One candidate at a time, PBE calculations in ABINIT give the formation energy of 9 crystals that contain germanium, until one reaches -2.632 eV/atom within 0.100 eV/atom.

For each candidate, the mean nearest-neighbour distance is already known from earlier calculations:

| candidate | structure | mean nearest-neighbour distance (Å) |
|---|---|---|
| TiSi2GeN4O2 | P1 | 1.7108 |
| Zr2GeO6 | C2 | 1.8484 |
| SiGe | P3m1 | 2.4166 |
| Ti2Pt2SiGe | P-4m2 | 2.5654 |
| SiGe3 | P3m1 | 2.4501 |
| RbKAl2Ge2O8 | P3 | 1.9384 |
| ZrGeO4 | Cmmm | 1.9582 |
| SiGe2Sn | P-4m2 | 2.5164 |
| SiGeN2O | Cc | 1.7046 |

Among crystals that contain germanium, a larger mean nearest-neighbour distance mostly goes with a higher formation energy, according to earlier results. This guides the choice of candidates. For Ti2Pt2SiGe, the first candidate, the result is -0.916 eV/atom. With the value too high, ZrGeO4 follows, with a smaller mean nearest-neighbour distance of 1.9582 Å. It yields -2.389 eV/atom. A straight line through the last two results puts the target at a mean nearest-neighbour distance of about 1.8580 Å. Of the remaining candidates, Zr2GeO6 comes nearest, at 1.8484 Å, and gives -2.642 eV/atom. The result is close enough to the target, and the search stops at this crystal.